Calculations with PBE in VASP are used to determine the share of K replaced by Na at which the lattice parameter a of KAu2 (P6_3/mmc) equals 5.7214 Å, within a tolerance of 0.0080 Å. The setup permits calculations at 0, 25, 50, 75 and 100 %, and no other values can be chosen.

A first calculation is made at 50 %. The result is 5.6845 Å. The result falls short of the target. With only one run, the direction is not yet known, so 75 % is tried next, giving 5.6380 Å. From the last two runs, a linear estimate gives about 30 %. The next run is made at 25 %, the setting closest to it, with the result 5.7237 Å. This result lies within the tolerance of the target, and the search ends here.